For PbI2 (single layer), the band gap depends on the biaxial strain in its plane. The aim is to find the setting that gives 2.389 eV within a tolerance of 0.005 eV, and PBEsol calculations in FLEUR are used for this. The settings at which a calculation may be performed are restricted to -1, 0, +1 and +2 %.

The search is begun at +1 %, where 2.417 eV is found.

As the result lies too high and one run gives no direction, a second calculation is carried out at +2 %. It yields 2.386 eV. The required value, 2.389 eV, is reproduced within the tolerance, and the search is concluded.